We want the biaxial strain in the (0001) plane that brings the volume per atom of CuAgCl2 (P3m1) to 23.255 Å³. A deviation of up to 0.050 Å³ is accepted. The runs use GFN1-xTB, in tblite. The available settings are -2.4, -1.2, 0, +1.2 and +2.4 %. No others can be run.

The first run is at 0 %. It gives 23.695 Å³. The current value is too high. It is known that stretching a crystal usually gives it more volume. This points towards −1.2 %, which gives 23.425 Å³. A linear estimate from the last two points puts the target near −2.0 %. We run at −2.4 %, the closest setting on offer, and get 23.152 Å³. We stop here with no setting found. Between the neighbours −2.4 % and −1.2 %, the results straddle 23.255 Å³. Neither is within the tolerance. −2.4 % is nearest, giving 23.152 Å³. A straight line through both results hits the target at around −1.9 %.